# Share of Sb replaced by As needed to reach a target band gap in Li3Sb (I4/mmm)

We look for the share of Sb replaced by As at which the band gap of Li3Sb (I4/mmm) equals 1.19 eV, allowing a tolerance of 0.03 eV. The answer comes from calculations with r2SCAN in the unnamed code. Keep in mind that runs exist only for 0, 33.3, 66.7 and 100 %, so the answer must be one of these settings.

We begin at 100 %, where the calculation gives 1.63 eV. The search began at one boundary of the settings, where the value proved too high. Moving to the only side left, it tries 33.3 % and finds 1.17 eV. The value is within the tolerance, which completes the search after two runs. For reference, interpolating between the runs gives about 36.2 % as the setting for exactly 1.19 eV.